To find which of 12 crystals that contain hafnium reaches a formation energy of -2.5287 eV/atom within 0.1000 eV/atom, the formation energy is calculated for one candidate after another with AM05 in SIESTA 5.4.2. Candidates and their volume per atom, from prior calculations:

```
candidate,volume per atom (Å³)
HfO2 (Pca2_1),10.98
HfNb2N3 (P4/mmm),10.84
BaSr2Hf3O9 (P-3m1),14.00
Hf3SiGe2N8 (Pm),14.17
Li2HfMoO6 (R3),11.30
Sr2HfTaO6 (I4/m),13.27
HfSi2 (Fddd),15.63
Zr2HfTiO8 (C222),13.48
MgHfTiPbO6 (F-43m),12.62
Hf2Ag (I4/mmm),19.79
ZrHfTiSiO8 (I-4),10.16
HfWSe5 (I4mm),39.40
```

The choice follows a trend seen in earlier results for crystals that contain hafnium: where the volume per atom is larger, the formation energy is mostly higher.

The first candidate is Hf3SiGe2N8, with a calculated formation energy of -1.0138 eV/atom. To bring the value down, ZrHfTiSiO8 is taken next, with a smaller volume per atom of 10.16 Å³. It gives -3.3584 eV/atom. A straight line through the last two results puts the target at a volume per atom of about 11.58 Å³. Of the remaining candidates, Li2HfMoO6 comes nearest, with 11.30 Å³. It gives -2.4922 eV/atom. This crystal meets the criterion, so no further candidates are checked.